# Strain along [100] under uniaxial stress needed for a chosen uniaxial stress in TiAl4Ag2Mo (P4/mmm)

This search finds the strain along [100] under uniaxial stress for which the uniaxial stress of TiAl4Ag2Mo (P4/mmm) equals -1.155 GPa within 0.100 GPa. Calculations: PET-OMat-S, UPET 0.3.1. The search is limited to -1, -0.5, +0.5 and +1 %. Runs at other settings are not possible.

Starting at +0.5 % yields 0.527 GPa. So far the result is too high. We know that more stretching needs more tensile stress. This points to -1 %, which gives -1.120 GPa. The result meets the tolerance. We stop here.